**Finding the pressure at which Co2NiPdPt2 (C2/m) has the wanted volume per atom**

We want to find the pressure at which the volume per atom of Co2NiPdPt2 (C2/m) comes to 13.20 Å³, to within 0.02 Å³, using PBE calculations in VASP. The available settings are 0, 1.5, 3 and 6 GPa, and any answer must come from this list.

The first run, at 0 GPa, gives 13.38 Å³. Our current value was too high. Physics helps here: pressure lowers the volume per atom. That fixes the side of the next setting, 3 GPa, and the run there gave 13.19 Å³. This result is inside the tolerance, so the search is complete. Interpolated between the calculated points, the value 13.20 Å³ is reached at roughly 2.84 GPa.